### Choosing among crystals of space group P3m1 to match a set volume per atom

We want to find, among 11 crystals of space group P3m1, one with a volume per atom of 29.62 Å³, give or take 0.70 Å³. Candidates are calculated one after another with PBEsol in VASP 6.6.1. We already have the mean atomic mass for all the candidates. It is given in the table below.

```json
[
  {"candidate": "InBAsP", "mean atomic mass (u)": 57.9},
  {"candidate": "Al3In3Sb4As2", "mean atomic mass (u)": 88.5},
  {"candidate": "CdCu3Se2S2", "mean atomic mass (u)": 65.6},
  {"candidate": "ZnCd2CuO4", "mean atomic mass (u)": 52.2},
  {"candidate": "Cd3Hg3Te5Se", "mean atomic mass (u)": 138.0},
  {"candidate": "Ni3PdSiGe", "mean atomic mass (u)": 63.9},
  {"candidate": "Si2GeSn3", "mean atomic mass (u)": 80.8},
  {"candidate": "Pt3Ir5Si4", "mean atomic mass (u)": 138.2},
  {"candidate": "MnFe2NiGe2", "mean atomic mass (u)": 61.8},
  {"candidate": "ZnCd2HgS4", "mean atomic mass (u)": 77.4},
  {"candidate": "FeMoSbP", "mean atomic mass (u)": 76.1}
]
```

Previous results for crystals of space group P3m1 point to a trend: a higher mean atomic mass mostly comes with a larger volume per atom. The search follows this trend.

1. A first calculation, for ZnCd2CuO4, yields a volume per atom of 13.73 Å³.
2. The value falls short of the target, which points to a higher mean atomic mass. The next candidate is Cd3Hg3Te5Se, with 138.0 u, giving 33.44 Å³.
3. Since the value is too high, a crystal with a lower mean atomic mass comes next. That is Al3In3Sb4As2, at 88.5 u, and it yields 29.74 Å³.

This is the crystal in question, found after three runs.